Finding the pressure at which LaHfNO2 (Pmma) has a given lattice parameter c

The task is to find the pressure at which LaHfNO2 (Pmma) has a lattice parameter c of 5.901 Å. A deviation of 0.004 Å is allowed. Each run is a calculation with PBEsol, done in VASP. The allowed settings are 0, 2.5, 5 and 7.5 GPa. We cannot run a calculation at any other setting.

The first setting is 5 GPa. The value there is 5.880 Å. We have a value that is too low. It is known that pressure usually shortens the lattice parameters. This points to 0 GPa as the next setting. That run gives 5.929 Å.

By a linear estimate, the target is reached at about 2.9 GPa. We take 2.5 GPa, the nearest setting. The run gives 5.903 Å. The result lies within the tolerance. We are done after three runs.